For Al2O3 (R-3c), we look for the biaxial strain in the (0001) plane at which the maximum zone-centre phonon frequency without LO shift comes to 764 cm⁻¹, allowing a deviation of 4 cm⁻¹. Each run uses PBE in Quantum ESPRESSO. Calculations are available only at the following settings: -3.6, -2.4, -1.2 and 0 %.

To start, we try −1.2 %, which gives 736 cm⁻¹. One run cannot show whether to increase or decrease the setting, and the value is too low. At 0 % we obtain 718 cm⁻¹.

Drawing a straight line through the last two points gives an estimate of about −3.1 %. We run the nearest setting, −3.6 %, and get 772 cm⁻¹. With the target between the values for −3.6 % and −1.2 %, we choose −2.4 % in between and find 754 cm⁻¹. Here the search ends without success. The results for −3.6 % and −2.4 %, two neighbouring settings, bracket the target of 764 cm⁻¹, and neither is close enough. We report −3.6 % as the closest, with 772 cm⁻¹. A straight line between the two would reach the target at about −3.1 %.

Gathered in one place, the runs of this exercise are listed below in the sequence in which they were made.

```
strain (%),"max. phonon at Γ, no LO shift (cm⁻¹)"
-1.2,736
0,718
-3.6,772
-2.4,754
```